The question taken up next concerns NiB (Cmcm): which biaxial strain in the (100) plane gives it a density of 7.36 g/cm³, to within 0.01 g/cm³? It is settled by calculations with r2SCAN in the unnamed code. Calculations are available at -2.4, -1.6, -0.8 and 0 % and at no other settings.

A first calculation is made at 0 % and returns 7.31 g/cm³. The value so far is too low. Since stretching a crystal usually lowers its density, the next setting is -1.6 %, which gives 7.41 g/cm³.

Fitting a straight line to the last two runs gives an estimate of about -0.80 % for the target. With -0.8 % as the nearest available setting, the result is 7.36 g/cm³. The target of 7.36 g/cm³ is thereby met within the tolerance, after three runs in all.